Which thickness of a film with (10-10) faces brings the surface energy of Ta2NbN3 (P-62m) to 3.64 J/m², within 0.01 J/m²? Calculations with PBEsol, done in VASP, settle this. The available settings are 4.5, 9, 13.5 and 18 Å. No other setting can be run.

At 9 Å, the first run gives 3.55 J/m². The value is too low. One run does not show the direction. A second run at 18 Å gives 3.50 J/m². The step made things worse. At 4.5 Å, on the other side, the run gives 3.64 J/m². This matches 3.64 J/m² within the tolerance. The search stops after three runs.

The runs are collected in the table below. The order is that of execution.

| thickness (Å) | surface energy (J/m²) |
|---|---|
| 9 | 3.55 |
| 18 | 3.50 |
| 4.5 | 3.64 |